**Searching among crystals that contain vanadium for a wanted formation energy**

Using PBE in Quantum ESPRESSO, we calculate the formation energy of 12 crystals that contain vanadium one by one until a value of -2.11 eV/atom, within 0.07 eV/atom, turns up. The table below lists the mean nearest-neighbour distance for each candidate, taken from earlier calculations.

| candidate | structure | mean nearest-neighbour distance (Å) |
|---|---|---|
| VNi2 | Immm | 2.524 |
| ZrV2H4 | I4_1/a | 1.832 |
| VInO4 | Cmmm | 1.922 |
| V2ZnCdO7 | C2 | 1.795 |
| Ta3NbV2N6 | P-6 | 2.060 |
| VCrO4 | Imma | 1.773 |
| VCo3N | Pm-3m | 2.030 |
| VWO5 | Pmma | 1.853 |
| V4AlC3 | P6_3/mmc | 2.120 |
| TiVWN3 | Amm2 | 2.121 |
| VSO5 | Pnma | 1.560 |
| NbVPC | R3m | 2.218 |

The choice is guided by earlier results for crystals that contain vanadium, where a larger mean nearest-neighbour distance mostly went along with a higher formation energy.

1. The first candidate is Ta3NbV2N6, with a formation energy of -1.09 eV/atom.
2. The last value is too high. A smaller mean nearest-neighbour distance points to VCrO4, at 1.773 Å, which gives -2.14 eV/atom.

This is the crystal we were looking for, so the search ends here.